The aim was to find the biaxial strain in the (11-20) plane for which the band gap of AlGa2N3 (P3m1) equals 2.45 eV to within 0.02 eV. To this end, PBEsol calculations were run with ABINIT. The accessible settings are restricted to -1, 0, +1 and +2 %, and no runs are possible at any other value.

The first run, at 0 %, gave 2.39 eV.

With the value below the target and only one run available, a second point was required. At -1 %, 2.45 eV was obtained.

The tolerance is met, and the search is concluded with two runs in total.